The task here is to find the pressure at which ZnGaS2Cl (P2/m) has a minimum direct gap of 1.26 eV, allowing 0.01 eV either way. The calculations use PBE in SIESTA. The settings at which I am able to carry out runs are 0, 1.5, 3 and 4.5 GPa.

The first run, at 0 GPa, gives 1.09 eV. The first run sat at one end of the available settings and fell short. That leaves me settings on one side only. The next is 1.5 GPa, and it gives 1.15 eV. From the last two runs, a straight line suggests about 4.3 GPa. I take 4.5 GPa, the nearest available setting, which gives 1.26 eV. With this I have reached 1.26 eV within the tolerance, after three runs in all.